Ba2SrTi3O9 (Cmmm): setting the band gap through the choice of share of Ti replaced by Hf

The question is at which share of Ti replaced by Hf the band gap of Ba2SrTi3O9 (Cmmm) reaches 2.1 eV, within 0.1 eV. I approached it with PBE calculations in VASP 6.6.1. The available settings are limited to 0, 33.3, 66.7 and 100 %, so the answer has to be taken from among these.

At 66.7 %, the calculation gives 2.5 eV. That is too high, and a single run does not show which way to go, so the next run was at 100 %. It gave 3.6 eV. The direction was wrong, so I tried 33.3 % on the other side instead, which gave 2.1 eV. The search ends here, with 2.1 eV at 33.3 %, after three runs.